Here we look for a crystal with a minimum direct gap of 3.23 eV, within 0.10 eV, among 13 crystals of three elements. One candidate at a time is calculated with LAK using VASP 6.6.1.

From earlier calculations we already know the formation energy of each candidate. The table lists them.

| candidate | structure | formation energy (eV/atom) |
|---|---|---|
| MgSnN2 | P3m1 | -0.411 |
| PbTiO3 | cubic perovskite | -2.653 |
| AlIn2As3 | I-4m2 | -0.480 |
| LiAlS2 | R3m | -1.364 |
| TaRuP | half-Heusler | -0.594 |
| GaIn3N4 | P-4m2 | -0.273 |
| TaRuBi | half-Heusler | 0.013 |
| TaCuN2 | R-3m | -0.778 |
| MgZn3S4 | Pmm2 | -1.258 |
| GaAl3N4 | P-43m | -1.363 |
| AgSbO3 | R-3 | -1.344 |
| KHgCl3 | cubic perovskite | -1.311 |
| Sr3Si2Sb4 | C2/c | -0.636 |

Earlier results for crystals of three elements show that those with a higher formation energy mostly have a smaller minimum direct gap. We can use this to guide the choice.

We begin with GaAl3N4. Its calculated minimum direct gap is 4.42 eV. Because the result is too high, we choose Sr3Si2Sb4, whose formation energy of -0.636 eV/atom is higher. Its result is 0.94 eV. A straight line through the last two results puts the target at a formation energy of about -1.114 eV/atom. Among the crystals left, MgZn3S4 comes nearest (-1.258 eV/atom), and it gives 3.28 eV. This is the crystal we were looking for, so the search is finished.